Using UPET at the PET-MAD-S 1.6 level, we searched for the pressure giving Al3Ga2P5 (I-4m2) a lattice parameter c of 26.99 Å, within 0.03 Å. The settings open to us are limited to 0, 1.5, 3, 4.5 and 6 GPa.

We started at 0 GPa, which gives 27.31 Å. At this stage the value is too high. Given that pressure usually shortens the lattice parameters, the next setting is 1.5 GPa, at 27.15 Å.

A straight line through the last two runs reaches the target at about 3.0 GPa. The nearest available setting is 3 GPa, which gives 27.00 Å. This is close enough to 26.99 Å, and the search ends after three runs.